The task: find which of 8 crystals of space group P4mm reaches an effective electron mass of 0.884 mₑ, within 0.020 mₑ, calculating one candidate at a time with mBJ in VASP 6.6.1. Relaxation of the structures was done separately, with PBEsol. Earlier calculations supply the following values of band gap:

```
candidate   band gap (eV)
NaLiBi2Se4          0.520
K2Ag2TeSe           1.958
NaPb2BiO6           1.474
HfTiRu2O8           2.067
Sr2HfTiO6           3.756
Na2Zn2SeC           1.630
Mg2ZnCdS4           2.029
TiPbTeO2            0.518
```

In earlier results for crystals of space group P4mm, band gap and effective electron mass mostly rise together, a larger band gap coming with a larger effective electron mass. The next candidate is chosen accordingly.

The first result, for Mg2ZnCdS4, is 0.379 mₑ. That is too low, so a crystal with a larger band gap comes next: Sr2HfTiO6, with 3.756 eV. It gives 0.949 mₑ. This is above the target. A candidate with a smaller band gap should help, and HfTiRu2O8 has one, at 2.067 eV. Its result is 0.897 mₑ. Being close enough to 0.884 mₑ, this crystal ends the search.